Ge3Sn5O8 (Cm): band gap against pressure

The workflow varies the pressure for Ge3Sn5O8 (Cm). It stops when the calculated band gap is within 0.01 eV of 1.57 eV. All runs use r2SCAN+rVV10 in VASP. Only the settings 0, 0.5, 1 and 1.5 GPa are available for runs.

The search starts at 0 GPa. The result is 1.68 eV. An extreme setting was used first. Its result is too high. This leaves the settings on one side only. The workflow selects 1 GPa from them and obtains 1.58 eV. This value lies within the tolerance. The search is complete after two runs.